The aim is to find, among 11 crystals that contain tellurium, one whose longitudinal speed of sound is 2.5 km/s within 0.1 km/s. Candidates are done one at a time, with PET-OMat-S+D3(BJ) in UPET.

The candidates and their known mean atomic mass are as follows:

```
candidate            mean atomic mass (u)
Ga2TeSe2 (P1)                          85
SrTe2 (Pa-3)                          114
Zn4Te3Se (P3m1)                        90
Zn3TeS2 (P3m1)                         65
Mg2Cd2HgTe2Se3 (P1)                    97
Mg3Te2Se (P3m1)                        68
Cd6TeS5 (P31m)                         80
Mg6Te2Se3S (P3m1)                      56
Zn2HgTe2Se (I-4m2)                    111
BiSbTe3 (P2/m)                        143
Cd3TeSeS (P3m1)                        96
```

Earlier results for crystals that contain tellurium show that a higher mean atomic mass mostly goes with a lower longitudinal speed of sound. This guides the choice among the candidates.

The first calculation, for Cd6TeS5, gives 3.9 km/s. That is too high. The next candidate has a higher mean atomic mass. It is SrTe2, at 114 u, and it gives 2.6 km/s. Its value meets the target of 2.5 km/s. This is the crystal that was looked for.